**Looking through crystals of two elements for a given volume per atom**

Among 10 crystals of two elements, I searched for one with a volume per atom of 19.7 Å³, within 0.3 Å³. The calculations used PBE in VASP, one candidate per run. The candidates and their known mean atomic mass:

| candidate | mean atomic mass (u) |
|---|---|
| GaO2 (R3m) | 33.9 |
| InAs2 (P6_3/mmc) | 88.2 |
| AlC (zinc blende) | 19.5 |
| AgRh4 (P4/mmm) | 103.9 |
| W2Si3 (Cmmm) | 90.4 |
| CuP (CsCl type) | 47.3 |
| AlSi5 (P6/mmm) | 27.9 |
| SnO2 (Pa-3) | 50.2 |
| SrW3 (I4/mmm) | 159.8 |
| Mn2Zn (antifluorite) | 58.4 |

Earlier results for crystals of two elements show that those with a higher mean atomic mass mostly have a larger volume per atom. I used that to choose among the candidates.

I started with SnO2, which gives 11.5 Å³. The value is too low. Next came AgRh4, with a higher mean atomic mass of 103.9 u. That gives 19.5 Å³. That settles it, after two runs in total.